The aim is to find the share of Ge replaced by C at which Si4Ge3Sn (P3m1) has a density of 4.126 g/cm³ to within 0.005 g/cm³, using PBEsol in Quantum ESPRESSO 7.5. Calculations can only be run at the following settings: 0, 33.3, 66.7 and 100 %.

Starting at 0 %, we obtain 4.145 g/cm³. Starting from an extreme setting gave a value above the target. That leaves only the settings on one side, and 66.7 % comes next, at 4.113 g/cm³. Linearly, the target should lie near 40 %. The closest setting available is 33.3 %, and it gives 4.125 g/cm³. This is close enough to 4.126 g/cm³, and the search ends after three runs.

All runs are collected in the following table, in the order in which they were performed.

```
share replaced (%)	density (g/cm³)
0	4.145
66.7	4.113
33.3	4.125
```